Calculations with PBE in CP2K 2026.2 were run for TiO2 (P4_2/mnm) to find the share of Ti replaced by Hf giving a volume per atom of 12.5 Å³, within 0.1 Å³. Only the settings 0, 25, 50, 75 and 100 % were accessible to the calculations.

A first run was made at 25 %. It gave 11.2 Å³. Because the value was too low and one run could not tell the direction, the next run was placed at 75 %. It gave 12.1 Å³. From the last two runs, a linear estimate placed the target near 97 %. We used the closest available setting, 100 %, and obtained 12.5 Å³. With this result inside the tolerance, the search was complete after three runs.

For reference, the runs described above are given below in the order in which they were performed.

| share replaced (%) | volume per atom (Å³) |
|---|---|
| 25 | 11.2 |
| 75 | 12.1 |
| 100 | 12.5 |